# Films that contain sodium and their ionisation energies: finding a match

We're looking among 10 films that contain sodium for one with an ionisation energy of 2.91 eV, give or take 0.08 eV. Each candidate is calculated with PBE in the unnamed plane-wave code, one after the other.

We can start from what earlier calculations tell us, namely the band gap of each candidate:

<table>
<tr><th>candidate</th><th>crystal structure</th><th>film</th><th>band gap (eV)</th></tr>
<tr><td>Na4MgTe2Cl2(100)</td><td>I4/mmm</td><td>11.8 Å</td><td>1.42</td></tr>
<tr><td>NaLaSeO(11-20)</td><td>R3m</td><td>10.0 Å</td><td>1.79</td></tr>
<tr><td>K2NaAlAs2(010)</td><td>Ibam</td><td>22.7 Å</td><td>0.79</td></tr>
<tr><td>NaFeO2(11-20)</td><td>R-3m</td><td>9.2 Å</td><td>0.17</td></tr>
<tr><td>Na2Nb2SeO5(10-11)</td><td>–</td><td>9 Å, Se at the surface</td><td>2.46</td></tr>
<tr><td>NaBiS2(11-20)</td><td>R-3m</td><td>4.1 Å</td><td>2.29</td></tr>
<tr><td>Na6BiSb(11-20)</td><td>P-6m2</td><td>5.4 Å</td><td>0.41</td></tr>
<tr><td>Na3LiI4(10-10)</td><td>R-3m</td><td>6.5 Å</td><td>1.91</td></tr>
<tr><td>NaCuCl2(11-20)</td><td>P3m1</td><td>4.1 Å</td><td>2.01</td></tr>
<tr><td>Na5La3Dy2O10(110)</td><td>–</td><td>8 Å, Dy at the surface</td><td>0.42</td></tr>
</table>

So for films that contain sodium, the earlier results suggest a rule: when the band gap is larger, the ionisation energy is mostly higher too. We use that to pick candidates. First we calculate Na4MgTe2Cl2(100). The result is 4.30 eV. The value is above the target, so we move to Na6BiSb(11-20), with its smaller band gap of 0.41 eV. It gives 2.96 eV. This result falls within the tolerance, which makes this crystal the one being looked for.